## Share of Te replaced by S and the lattice parameter a of WMoTe4 (single layer)

At which share of Te replaced by S does the lattice parameter a of WMoTe4 (single layer) come to 3.558 Å, within 0.020 Å? The question is addressed by calculations with PBE, carried out in VASP. Runs can be carried out at 0, 25, 50, 75 and 100 %, and at no other settings.

Starting at 25 %, the calculation returns 3.463 Å. This is below the target, and a single run does not show in which direction to move, so a second run is made at 75 %. It gives 3.281 Å.

The previous step was in the wrong direction. A run on the opposite side, at 0 %, yields 3.556 Å. The result is close enough to the target value of 3.558 Å, so the search ends after three runs.